### Finding the pressure at which GeO2 (P6_222) reaches a target volume per atom

We want the pressure at which GeO2 (P6_222) has a volume per atom of 16.2 Å³. A tolerance of 0.1 Å³ is allowed. The runs use PET-OMat-S in UPET. The setting is limited to a fixed set. It can take 0, 3, 6 and 9 GPa, and nothing in between.

First run: 6 GPa. Result: 15.7 Å³.

So far the value is too low. Physics helps here: pressure lowers the volume per atom. The next run therefore uses 3 GPa and gives 16.2 Å³.

The result lies within the tolerance, so the search is over.